Which of the films with (010) faces has the wanted work function

The question is which of these 14 films with (010) faces has a work function of 4.504 eV, within 0.100 eV. The work function is calculated with PBE in VASP, one candidate at a time.

For each candidate, the mean nearest-neighbour distance from earlier calculations is as follows.

| candidate | crystal structure | film | mean nearest-neighbour distance (Å) |
|---|---|---|---|
| Ti2Al3Si(010) | – | 12 Å, Si at the surface | 2.7353 |
| PdPtGe2(010) | Pmc2_1 | 12.5 Å | 2.4936 |
| Sb4Te5Se(010) | Cm | 6.3 Å | 2.7924 |
| Fe3Pd(010) | Cmmm | 8.4 Å | 2.4973 |
| VW2Si4Ge2(010) | Fmmm | 4.0 Å | 2.5225 |
| TaAl(010) | Cmmm | 10.5 Å | 2.7884 |
| Ba4Al2SbAs(010) | – | 10 Å, As at the surface | 3.0921 |
| NbW(010) | Cmme | 9.1 Å | 2.7448 |
| HfTiVN3(010) | Imm2 | 8.7 Å | 2.0915 |
| MgZn3O4(010) | Amm2 | 4.0 Å | 1.9281 |
| Al2CoPt2(010) | Imm2 | 7.4 Å | 2.4478 |
| VRuO4(010) | Cmmm | 6.7 Å | 1.8448 |
| ZrTaMo(010) | Cmmm | 6.9 Å | 2.7058 |
| TaNb3Ru4(010) | Cmmm | 12.0 Å | 2.6437 |

The choice follows a trend seen in earlier results for films with (010) faces: those with a larger mean nearest-neighbour distance mostly have a smaller work function.

I started with Ba4Al2SbAs(010) and got a work function of 2.723 eV.

Since the value falls short, a candidate with a smaller mean nearest-neighbour distance comes next. That is Al2CoPt2(010) (2.4478 Å), which gives 4.736 eV.

A linear estimate from the last two points places the target near a mean nearest-neighbour distance of 2.5221 Å. The nearest candidate left is VW2Si4Ge2(010) (2.5225 Å), which gives 4.473 eV.

The value is acceptably close to 4.504 eV, which makes this crystal the answer.